In this example, runs with PBE in ABINIT 10.8.3 are made at different settings of biaxial strain in the (0001) plane until the minimum direct gap of CdS (wurtzite) lies within 0.010 eV of 0.996 eV. The admissible settings are 0, +1, +2 and +3 %, and no values between them are computed.

A first calculation at 0 % gives 1.093 eV. An extreme setting was used first, and the value it produced is above the target. Because no setting lies further out, the search proceeds inward to +2 %, which gives 1.022 eV. A straight line through the last two runs reaches the target at about +2.7 %. The nearest available setting is +3 %, which gives 0.973 eV. Thus no setting qualifies. The target of 0.996 eV is bracketed by +2 % and +3 %, adjacent in the list of settings, and both fall outside the tolerance. Closest: +3 %, with 0.973 eV. Linear interpolation between the two results: about +2.5 %.